Of 9 crystals that contain rhodium, one is sought whose minimum direct gap is 1.5 eV, within 0.1 eV. Runs use r2SCAN in VASP 6.6.1, one candidate after another. Relaxation of the structures was done first, with PBEsol. The candidates, with their known mean atomic mass:

| candidate | mean atomic mass (u) |
|---|---|
| Rh2O3 (R-3c) | 50.8 |
| K2NaRhF6 (Fm-3m) | 31.8 |
| Rh3O4 (Fd-3m) | 53.2 |
| Rb2LiRhCl6 (P-3m1) | 49.3 |
| NaRhO2 (R-3m) | 39.5 |
| TiMnRhGe (F-43m) | 69.6 |
| Li2ScRhO4 (P-3m1) | 28.2 |
| CuRhO2 (R-3m) | 49.6 |
| RhAgO2 (R-3m) | 60.7 |

Among crystals that contain rhodium, a higher mean atomic mass has mostly gone with a smaller minimum direct gap in earlier results. The search uses this as a guide, within crystals that contain rhodium.

The search starts with Rb2LiRhCl6, whose minimum direct gap comes out at 2.1 eV.

Too high. The next candidate should have a higher mean atomic mass, so RhAgO2 (60.7 u) is tried. It gives 1.1 eV.

On a linear estimate the target needs a mean atomic mass of about 56.1 u. Among the remaining candidates, Rh3O4 is closest at 53.2 u. Its result is 0.6 eV.

This breaks the rule of thumb, as Rh3O4 lies further from the target. Mean atomic mass is not everything, so the search carries on. Since the value is too low, CuRhO2 is chosen for its lower mean atomic mass of 49.6 u. Its result is 1.5 eV.

This is the crystal that was looked for, so the search ends here.